A search of crystals of space group Cmcm that contain boron for a specified formation energy

Among 10 crystals of space group Cmcm that contain boron, we look for a formation energy of -0.1991 eV/atom, within 0.0090 eV/atom, by computing one candidate at a time with PBE in the unnamed plane-wave code.

Earlier calculations give the following values of mean nearest-neighbour distance for the candidates.

| candidate | mean nearest-neighbour distance (Å) |
|---|---|
| Re3B | 2.23 |
| FeB | 1.97 |
| AlWB | 2.17 |
| Mo3B | 2.33 |
| CoB | 1.96 |
| CoNi2B3 | 1.94 |
| Fe2NiB3 | 1.96 |
| GaWB | 2.18 |
| Fe2PtB3 | 2.00 |
| Fe2WB3 | 1.96 |

For crystals of space group Cmcm that contain boron, a larger mean nearest-neighbour distance mostly goes with a higher formation energy in earlier results. We use this trend to choose the next candidate.

For Fe2WB3, the first candidate, the calculation gives -0.3016 eV/atom. The value falls short of the target. We therefore choose AlWB, whose mean nearest-neighbour distance is larger at 2.17 Å, and obtain -0.3028 eV/atom. Contrary to the rule of thumb, AlWB takes the value further from the target. The mean nearest-neighbour distance evidently does not decide the outcome alone, and the search goes on. A larger mean nearest-neighbour distance should raise the result, so we calculate Re3B, with 2.23 Å, and find -0.2045 eV/atom. Re3B meets the target with -0.2045 eV/atom, after three runs.